The band gap is to be calculated, candidate by candidate, for 9 crystals of four elements until one matches 4.652 eV within 0.090 eV. All runs use WC in SIESTA 5.4.2. These calculations start from structures relaxed with r2SCAN. The following table gives the known mean atomic mass of every candidate.

| candidate | structure | mean atomic mass (u) |
|---|---|---|
| Sr3Si6N2O12 | P-3 | 28.32 |
| KHf2FeO6 | Amm2 | 54.79 |
| Sc2Al3InN6 | P-3m1 | 30.81 |
| Al4Cu4Se7S | Imm2 | 59.19 |
| ZrHfPb2O6 | Fm-3m | 78.01 |
| InCu3Ag2Sn2 | Pm | 94.83 |
| Y2AlGa3N6 | Cm | 41.50 |
| TaWSi2Ge2 | F222 | 94.37 |
| Ba3Ta2CoO9 | P-3m1 | 65.12 |

Among crystals of four elements, previous calculations indicate that those with a higher mean atomic mass tend to have a smaller band gap. The search uses this trend. We start with Al4Cu4Se7S, which gives 0.905 eV. The value is too low. Next comes Sr3Si6N2O12, with a lower mean atomic mass of 28.32 u, giving 4.667 eV. With the target of 4.652 eV met, this crystal is the one sought, found after two runs.